# Screening crystals that contain sulfur for a chosen density

We are looking for a density of 4.9 g/cm³, within 0.2 g/cm³, among 14 crystals that contain sulfur. The density is calculated for one crystal at a time, with AM05 in VASP 6.6.1.

We already know the mean atomic mass of every candidate, as listed below.

```
candidate  structure  mean atomic mass (u)
V2NiS4          C2/m                  41.3
ZrS2          Pca2_1                  51.8
HfGeSO2       P4/mmm                  63.0
InAgSeS          R3m                  83.4
MgS        rock salt                  28.2
GeS2           I-42d                  45.6
NaLiSO          P3m1                  19.5
Be4SO3         P-43m                  14.5
Cd6TeSeS4       P3m1                  84.1
PbS        rock salt                 119.6
MnS2            Pnnm                  39.7
Zn4Te2SeS         C2                  78.5
Ga3CuP2S2      P-4m2                  49.8
Zn4Te2SeS       Amm2                  78.5
```

Among crystals that contain sulfur, a higher mean atomic mass has mostly gone with a higher density in earlier results, which tells us where to look.

We start with Zn4Te2SeS (Amm2), which gives 5.3 g/cm³.

That's above the target. Next is HfGeSO2, whose mean atomic mass is lower at 63.0 u, and it gives 6.4 g/cm³.

This time the rule of thumb failed: HfGeSO2 took us further from the target. The mean atomic mass alone does not decide the outcome. Since the result exceeds the target, the next candidate has a lower mean atomic mass. This is MnS2 (39.7 u), which gives 4.9 g/cm³.

That matches the target of 4.9 g/cm³, so the search ends with this crystal.